For AlAs (zinc blende), the share of As replaced by P is varied until the volume per atom lies within 0.100 Å³ of 20.757 Å³. The volume per atom at each setting is calculated with LDA in SIESTA. Runs are available only at 0, 25, 50, 75 and 100 %.

The first run, at 50 %, gives 21.321 Å³. Too high, but one run gives no direction. A second run at 25 % yields 21.917 Å³. From the last two runs, a straight line places the target at roughly 74 %, so the nearest available setting, 75 %, is run next and gives 20.742 Å³. The result matches the target of 20.757 Å³ within the tolerance, so the search stops after three runs.